Using LDA in SIESTA, the formation energy is calculated for one candidate after another, in order to find which of 11 crystals that contain zinc reaches -0.779 eV/atom within 0.100 eV/atom.

Earlier calculations provide the mean nearest-neighbour distance for every candidate, as shown below.

| candidate | structure | mean nearest-neighbour distance (Å) |
|---|---|---|
| ZnCdSn2O6 | R3 | 2.05 |
| Mg2Zn3O5 | R3m | 1.95 |
| LiZnF3 | Pnma | 1.92 |
| ZnCd3S4 | P-43m | 2.37 |
| Zn2SnPbSb2As2 | C2 | 2.54 |
| Sc3Zn2InO8 | R-3m | 2.02 |
| ZnSnO2 | I4mm | 2.07 |
| ZnHgTeSe | P3m1 | 2.56 |
| ZnPbAsP | I2_12_12_1 | 2.44 |
| ZnPb5Se2S4 | Amm2 | 2.70 |
| MgZn7Si4 | P-43m | 2.50 |

Since earlier results for crystals that contain zinc show that a larger mean nearest-neighbour distance mostly accompanies a higher formation energy, this relation serves as a guide in choosing among the candidates.

The first candidate is ZnHgTeSe, whose formation energy comes out as -0.213 eV/atom. Since the value is too high, a candidate with a smaller mean nearest-neighbour distance is chosen, namely ZnPbAsP (2.44 Å). The calculation gives 0.075 eV/atom. The rule of thumb fails for ZnPbAsP, whose result moved away from the target. The mean nearest-neighbour distance is thus not decisive on its own, and further candidates are calculated. As the value exceeds the target, the next candidate should have a smaller mean nearest-neighbour distance. This is ZnCd3S4, at 2.37 Å, which gives -0.801 eV/atom. At -0.801 eV/atom, the result for ZnCd3S4 meets the target of -0.779 eV/atom, and the search is complete after three runs.